**Identifying, among films with (100) faces, a crystal of given density of states near the Fermi level**

The task is to find which of 11 films with (100) faces has a density of states near the Fermi level of 0.40 states/eV per atom, within 0.01 states/eV per atom. The density of states near the Fermi level is calculated for one candidate at a time with RPBE in SIESTA 5.4.2.

Values of mean nearest-neighbour distance for the candidates, as obtained in earlier calculations, are collected below.

```
candidate        crystal structure                    film  mean nearest-neighbour distance (Å)
CoNi3Si3Sn(100)                  –  8 Å, Sn at the surface                                2.320
Si2C(100)                     Imm2                   4.8 Å                                1.956
CuAg2Sn(100)                  Pmmn                   4.7 Å                                2.867
Ti7C2N5(100)                  C2/m                   9.4 Å                                2.044
ZrNiGe2(100)                Pmn2_1                   3.9 Å                                2.544
VMnO4(100)                    Cmmm                   6.3 Å                                1.831
MnCrAl2Ge2(100)                  –  8 Å, Cr at the surface                                2.500
HfWO4(100)                    Cmmm                  10.2 Å                                1.988
WMoSi4(100)                   C2/m                   7.8 Å                                2.572
NiSi(100)                     Pnma                  10.2 Å                                2.311
MnAlGe(100)                      –  8 Å, Mn at the surface                                2.500
```

The selection relies on a trend seen in earlier results for films with (100) faces: a larger mean nearest-neighbour distance mostly accompanies a higher density of states near the Fermi level.

Starting with VMnO4(100), the calculated density of states near the Fermi level is 0.30 states/eV per atom. The result is too low. The next candidate therefore has a larger mean nearest-neighbour distance: Ti7C2N5(100), at 2.044 Å, which gives 0.35 states/eV per atom. Joining the two latest results by a straight line gives a mean nearest-neighbour distance of roughly 2.257 Å for the target. Among those left, NiSi(100), with 2.311 Å, lies nearest. Its result is 0.40 states/eV per atom. NiSi(100) meets the target with 0.40 states/eV per atom, after three runs.